## Candidate search by bulk modulus across crystals of space group I-42m

Question: which of 9 crystals of space group I-42m has a bulk modulus of 59.89 GPa, within 5.00 GPa? The bulk modulus is calculated for one candidate at a time with SevenNet-l3i5 in SevenNet.

For each candidate, the volume per atom is already known from earlier calculations:

| candidate | volume per atom (Å³) |
|---|---|
| ZnCdHg2Te4 | 34.799 |
| NaMn2InS4 | 24.393 |
| Ti6NbCo16Mo | 12.301 |
| Th4As3PTe4 | 27.291 |
| Ba6SiGeO10 | 17.713 |
| HfCu2HgS4 | 21.749 |
| Al4CN2O | 11.069 |
| Ce4Fe2IrRuSi4 | 19.179 |
| TiCdCu2Se4 | 24.230 |

Within crystals of space group I-42m, the volume per atom and the bulk modulus have tended to move in opposite directions: those with a larger volume per atom mostly have a lower bulk modulus. This informs the choice.

First up is Al4CN2O, at 171.32 GPa. The value is above target. A larger volume per atom should help, so NaMn2InS4 (volume per atom 24.393 Å³) was run next and gives 47.26 GPa. The next choice follows a straight line through the last two results, which reaches the target at a volume per atom near 23.037 Å³. Nearest remaining is TiCdCu2Se4 (24.230 Å³), with 56.08 GPa. That matches the target of 59.89 GPa, and the search ends after three runs.